We sought the share of Ga replaced by Sc at which the band gap of Ga3PO7 (R3m) reaches 4.70 eV to within 0.05 eV, using PBE calculations in GPAW 26.7.0. The crystal structures used in these calculations had previously been relaxed with LDA. Runs are available at 0, 33.3, 66.7 and 100 % and at no other settings.

We began at 33.3 %, which yielded 4.23 eV.

The result lies below the target. To establish the trend, a second point was calculated at 66.7 %, giving 4.69 eV. With this value inside the tolerance, the search was concluded.